# The pressure required for a chosen density in AlF3 (R-3c)

In this exercise, the pressure is varied until the density of AlF3 (R-3c) equals 3.643 g/cm³ within 0.030 g/cm³. The values are calculated with PET-MAD-S 1.6+D3(BJ) using UPET. The admissible settings for a run are 0, 2.5, 5 and 10 GPa. No other values can be treated.

Starting at 0 GPa, we obtain 3.321 g/cm³. We know from physics that pressure raises the density. With the present value too low, the appropriate next setting is 2.5 GPa, and the calculation there gives 3.521 g/cm³.

Drawing a straight line through the two most recent points, we expect the target at roughly 4.0 GPa. The closest setting we can use is 5 GPa. It gives 3.660 g/cm³. This lies within the tolerance of the target, and the search ends here after three runs.